## Searching crystals of space group R32 for a target band gap

Among 10 crystals of space group R32, the aim is to find one with a band gap of 3.97 eV, within 0.20 eV, by calculating the band gap with HSE06@PBE in GPAW for one candidate after another. Prior to the calculations, PBEsol was used to relax the crystal structures.

The table below lists the mean atomic mass, already known, for each candidate.

| candidate | mean atomic mass (u) |
|---|---|
| CdSnO3 | 56 |
| LiBe2BO3F2 | 14 |
| Al3GaO6 | 25 |
| AlInS3 | 48 |
| LaYAl2S6 | 47 |
| CdSiO3 | 38 |
| SrZrAl2O6 | 33 |
| Mg6As2PBr3 | 47 |
| BaAl2SnO6 | 41 |
| YAl2GaO6 | 31 |

Among crystals of space group R32, a higher mean atomic mass has mostly gone with a smaller band gap in earlier results, and this guides the search.

To begin with, BaAl2SnO6 is calculated and yields 1.71 eV. Too low a result calls for a lower mean atomic mass, and Al3GaO6, with 25 u, gives 6.73 eV. Linear estimation from the last two results suggests a mean atomic mass of about 34 u. Nearest among those left is SrZrAl2O6, with 33 u, which gives 5.54 eV. Next, because the value is too high, comes CdSiO3, whose mean atomic mass of 38 u is higher. Its result is 3.44 eV. The search ends here without a suitable crystal. Its guiding rule, applied to the results obtained so far, points to a mean atomic mass between 33 u and 38 u, yet no remaining candidate lies in this interval. Closest was CdSiO3, with 3.44 eV.